### On the biaxial strain in the (0001) plane required for a given mean nearest-neighbour distance of HfN (NiAs type)

This section seeks the biaxial strain in the (0001) plane that brings the mean nearest-neighbour distance of HfN (NiAs type) to 2.2518 Å within 0.0010 Å, using a series of PBEsol calculations in Quantum ESPRESSO. The set of settings at which calculations were possible is limited to -1, -0.5, 0, +0.5 and +1 %.

The starting point is -0.5 %, for which the calculation returns 2.2458 Å. The search has so far produced a value that is too low. As stretching a crystal usually moves its atoms apart, the next run is made at +0.5 %, which returns 2.2566 Å.

A linear estimate from the last two runs places the target near +0.06 %. The closest setting that can be used is 0 %, and there the value is 2.2511 Å. The result at 0 %, 2.2511 Å, satisfies the target, so 0 % is taken as the answer.